## Shear modulus target across crystals of space group Pm-3m

This search looks for a crystal among 13 crystals of space group Pm-3m whose shear modulus comes to 47.75 GPa, to within 2.00 GPa. Each is calculated in turn with PBEsol in VASP.

For each candidate, volume per atom is already known from earlier calculations:

| candidate | volume per atom (Å³) |
|---|---|
| Ti3AuC | 14.1 |
| La4PS3 | 25.0 |
| Rb4Br3F | 37.1 |
| Ca3PbO | 22.2 |
| La3AlP | 33.4 |
| Mg8Ge3Pb | 22.7 |
| SrCd3O4 | 14.0 |
| ZnSn3S4 | 21.8 |
| Sc3PbSe4 | 22.0 |
| CdNi3C | 11.1 |
| Li8SeO3 | 10.3 |
| Fe3NiN | 10.2 |
| Ba4TeS3 | 34.5 |

Earlier results for crystals of space group Pm-3m show that a larger volume per atom mostly comes with a lower shear modulus. This guides the choice of candidate. Starting with Rb4Br3F, the shear modulus comes out as 7.73 GPa. The result is below target, so La4PS3, with a smaller volume per atom of 25.0 Å³, is next. It gives 47.12 GPa. The result is close enough to 47.75 GPa, so this crystal is the one. Search finished.